Here we search for the pressure at which the lattice parameter c of GeO (P4/nmm) equals 4.302 Å to within 0.005 Å, using r2SCAN+rVV10 in VASP 6.6.1. The workflow supports runs at 0, 0.5, 1 and 1.5 GPa and at no other settings.

To begin with, we calculate at 1.5 GPa and get 4.212 Å. So far the result is too low. We know that pressure usually shortens the lattice parameters, and that points the search toward 0.5 GPa. The run with 0.5 GPa gave 4.270 Å. Following a straight line through the last two runs, the target falls at about -0.05 GPa. So the next run is at 0 GPa, the nearest available setting, giving 4.304 Å. With that, the result is within the tolerance and the search is done.

The table below lists every run from this section in the order it was carried out.

| pressure (GPa) | c (Å) |
|---|---|
| 1.5 | 4.212 |
| 0.5 | 4.270 |
| 0 | 4.304 |